To find a crystal among 9 crystals that contain lithium with a density of 3.6 g/cm³, within 0.1 g/cm³, the candidates were calculated one by one with PBEsol, using GPAW 26.7.0.

The table below gives the mean atomic mass of every candidate, which was known beforehand.

```
candidate  structure  mean atomic mass (u)
LiFeAgTe2       C2/m                 85.17
NaLiS       P6_3/mmc                 20.66
RbLiS       P6_3/mmc                 41.49
NaLiSe2     P6_3/mmc                 46.97
CsLiS       P6_3/mmc                 57.30
Ca2LiAl      Heusler                 28.52
KLiS        P6_3/mmc                 26.03
Li2ScAg2        C2/m                 54.92
Li3VS4         P-43m                 25.00
```

Previous results for crystals that contain lithium indicated that the mean atomic mass and the density mostly rose together, with a higher mean atomic mass usually meaning a higher density. This informed the selection.

The first candidate was KLiS, whose density came out as 1.9 g/cm³.

The value fell short of the target, and NaLiSe2, whose mean atomic mass of 46.97 u was higher, was calculated next. It gave 3.6 g/cm³.

This crystal met the target within the tolerance, which concluded the search after two runs.